To find out which pressure brought the elastic constant C44 of LiZnP (half-Heusler) to 72.3 GPa (within 1.0 GPa), I did a series of calculations in Quantum ESPRESSO 7.5 with PBEsol. Runs were possible at 0, 3, 6 and 12 GPa and at no other settings.

The starting point was 0 GPa, and the run there gave 60.8 GPa.

The result from the first run, made at an end setting, was too low. Because no setting existed past that end, the search could only continue in one direction, and 6 GPa gave 71.9 GPa. Since that was close enough to 72.3 GPa, no further runs were needed.